**Screening of crystals of space group I-4m2 that contain selenium for a chosen minimum optical phonon frequency**

The aim is a minimum optical phonon frequency of 44.26 cm⁻¹ (within 2.00 cm⁻¹) among 13 crystals of space group I-4m2 that contain selenium. PET-MAD-S 1.6 calculations in UPET treat one candidate at a time. Earlier calculations give the bulk modulus of each candidate, as listed below.

```
candidate    bulk modulus (GPa)
MgCu2SeS2                 71.77
Sc2SnSe4                  57.32
Zn3Be2SeS4                79.60
Zn5TeSe2S2                62.86
MgCd4Se5                  47.98
Hg3SeS2                   51.03
Zn5Se4S                   63.35
Hg5SeS4                   52.35
ScBSe3                    78.72
MgHg4Te3Se2               41.60
Zn3Cd2SeS4                65.57
Mg3Be2Se4S                58.26
Zn3Be2Se4S                69.25
```

Earlier results for crystals of space group I-4m2 that contain selenium indicate that those with a higher bulk modulus mostly have a higher minimum optical phonon frequency, which is used to guide the search. Starting with Zn3Be2SeS4 yields 75.76 cm⁻¹. Since the value is too high, Zn5TeSe2S2 is tried next, having a lower bulk modulus of 62.86 GPa. It yields 52.61 cm⁻¹. Following a straight line through the last two results points to a bulk modulus of roughly 56.82 GPa. The nearest candidate, Sc2SnSe4 with 57.32 GPa, gives 43.96 cm⁻¹. Matching the target of 44.26 cm⁻¹, this crystal is the one sought, found after three runs.